Finding a crystal with a chosen formation energy among crystals that contain strontium

To find which of 14 crystals that contain strontium has a formation energy of −0.8073 eV/atom within 0.1000 eV/atom, I calculated the formation energy for one candidate at a time with PBEsol in VASP.

For each candidate, the volume per atom is known from earlier work. The table lists them.

```
candidate,structure,volume per atom (Å³)
Sr2HfPbO6,C2/m,14.0
BaSr2Zr3O9,P4/mmm,14.3
SrCaAsI,Pmm2,43.2
SrHf2W2S6,P4/mmm,19.3
SrZr2PbO6,Amm2,14.3
SrCu2Sb2,P4/nmm,21.8
Sr2HfO4,I4/mmm,15.0
SrSiSb2,P3m1,32.9
SrMg2As2,P-3m1,24.6
BaSrZrRuO6,F-43m,13.3
Sr2NbSnO6,I4/m,13.7
Sr2RuSnO6,I4/m,12.7
SrGe2PbO6,P4/mmm,11.2
SrPd2As2,I4/mmm,19.4
```

Looking at earlier results for crystals that contain strontium, the ones with a larger volume per atom mostly show a higher formation energy, so the volume per atom serves as a guide in the choice.

First up is SrHf2W2S6, with a formation energy of −1.0543 eV/atom.

Too low. A larger volume per atom should help, so SrCu2Sb2 is next, with a volume per atom of 21.8 Å³, and it gives −0.4591 eV/atom.

The linear estimate through the last two runs is a volume per atom near 20.3 Å³. The best match left is SrPd2As2, with 19.4 Å³, giving −0.7926 eV/atom.

So this crystal is the one, found after three runs.